The target is a density of 12.0 g/cm³ for Ta3V3GaGe (R3), within 0.1 g/cm³, and the setting to find is the pressure. The runs used PET-MAD-S 1.6 in UPET 0.3.1. The setup allows runs at 0, 5, 10 and 20 GPa and at no other settings.

At 0 GPa, the first run gives 11.4 g/cm³. The value so far is too low. Since pressure raises the density, the next run was 10 GPa, which gave 12.0 g/cm³. This lies within the tolerance of the target, which ends the search.